Determination of the biaxial strain in the (0001) plane at which Al2InAs3 (P3m1) attains a target density

It was to be determined at which biaxial strain in the (0001) plane the density of Al2InAs3 (P3m1) comes to 4.63 g/cm³ within 0.01 g/cm³. Calculations were performed with SIESTA at the revPBE+D3(BJ) level. No runs can be carried out except at -3, -2, -1 and 0 %.

The starting point was 0 %, for which 4.43 g/cm³ was found. So far the result is too low. It is known that stretching a crystal usually lowers its density. Accordingly, -1 % is chosen as the next setting, and 4.49 g/cm³ is obtained. The last two results, joined by a straight line, place the target at about -3.3 %. At -3 %, the nearest setting available, 4.63 g/cm³ was obtained. The tolerance is met, and the search is concluded with three runs in total.